**Strain along [0001] under uniaxial stress as a control parameter for the volume per atom of Zn2SeS (R3m)**

For Zn2SeS (R3m), the strain along [0001] under uniaxial stress is sought at which the volume per atom comes to 20.93 Å³, with a tolerance of 0.02 Å³. Each run is a PBEsol calculation in VASP. Calculations are available only at -1.2, 0, +1.2 and +2.4 %.

A first calculation at 0 % yields 20.79 Å³. It is known that stretching a crystal usually gives it more volume. Given a result that is too low, the search continued with +2.4 %, which gave 21.04 Å³. A linear estimate from the last two runs places the target near +1.3 %. The closest setting that can be used is +1.2 %, and it yields 20.92 Å³. With this result inside the tolerance, the search is complete.